## Hunting for a particular band gap among crystals that contain sodium

Among 11 crystals that contain sodium, is there one whose band gap comes to 1.0 eV, within 0.2 eV? The band gap of each candidate is worked out in turn, using LDA in CP2K 2026.2. The structures used here come from an earlier relaxation with PBE, a different method from the one used for the values.

The table below gives the mean atomic mass, already known, for each of the candidates.

| candidate | mean atomic mass (u) |
|---|---|
| K2NaAlAs2 (Ibam) | 46.34 |
| NaMo3S3 (P6_3/m) | 58.15 |
| Na2MnSnTe4 (Cm) | 91.25 |
| Na2AgBi3S6 (C2/m) | 81.10 |
| Na2SO4 (Fddd) | 20.29 |
| Na3Sb (P6_3/mmc) | 47.68 |
| NaAlAsI (Fmmm) | 62.95 |
| Na4B2O5 (C2/c) | 17.60 |
| Na2Ti2Sb2O (I4/mmm) | 57.32 |
| NaGaSi2O6 (C2/c) | 24.49 |
| KNaGe7 (P3m1) | 63.39 |

Previous results for crystals that contain sodium suggest a useful rule: where the mean atomic mass is higher, the band gap is mostly smaller. The search makes use of this.

The search opens with Na2Ti2Sb2O, and the result is 0.0 eV. To bring the value up, the next choice has a lower mean atomic mass: K2NaAlAs2, at 46.34 u, giving 0.9 eV. That settles it: this is the crystal that meets the target of 1.0 eV.